Matching a target density of states near the Fermi level within crystals of space group P4/mmm

I search 11 crystals of space group P4/mmm for a density of states near the Fermi level of 1.7 states/eV per atom, within 0.1 states/eV per atom, calculating each candidate in turn with RPBE in GPAW 26.7.0. The geometries come from a prior relaxation carried out with PBEsol. Below, each candidate is listed with its mean atomic mass, which I already have.

| candidate | mean atomic mass (u) |
|---|---|
| HfTiGe2 | 93 |
| Al2PtRh | 88 |
| PtRh | 149 |
| TaNbAl6 | 54 |
| HfTiN2 | 64 |
| HfTiB2 | 62 |
| ZnRu2Si | 74 |
| InCo6BiN2 | 71 |
| Li2ZnPt | 69 |
| Al2NiRu | 53 |
| La2VAlO6 | 45 |

For crystals of space group P4/mmm, earlier results link a higher mean atomic mass to a higher density of states near the Fermi level in most cases. I pick candidates with this in mind.

The search begins with Li2ZnPt. Its density of states near the Fermi level is 0.4 states/eV per atom. Below the target. A crystal with a higher mean atomic mass comes next, PtRh with 149 u, giving 1.7 states/eV per atom. With this crystal the search is complete after two runs.